We want to find, among 8 crystals that contain bismuth, one with a transverse speed of sound of 3.1 km/s give or take 0.1 km/s. Each candidate is calculated in turn using VASP 6.6.1 with PBEsol.

From earlier calculations, the volume per atom of every candidate is already known:

| candidate | volume per atom (Å³) |
|---|---|
| LuGa2BiO6 (P4/mmm) | 11.098 |
| Y2BiAs (P4/mmm) | 27.133 |
| In2BiP (P-4m2) | 31.140 |
| Y3ScNi4Bi4 (P-43m) | 21.229 |
| GaInBiAs (R3m) | 29.902 |
| RbBiO3 (cubic perovskite) | 15.434 |
| Al2GaBi3 (Imm2) | 31.925 |
| Rb2AgBiCl6 (Fm-3m) | 29.945 |

Previous results for crystals that contain bismuth show transverse speed of sound mostly decreasing as volume per atom increases, so the candidates are chosen with that in mind.

The first candidate is Y2BiAs, and its transverse speed of sound comes out at 2.4 km/s.

Since we fell short, the next choice is Y3ScNi4Bi4, with a smaller volume per atom of 21.229 Å³. Its result is 2.5 km/s.

The result is below the target. Next is RbBiO3, whose volume per atom is smaller at 15.434 Å³, and it comes out at 3.1 km/s.

The result lies within the tolerance, which makes this crystal the answer.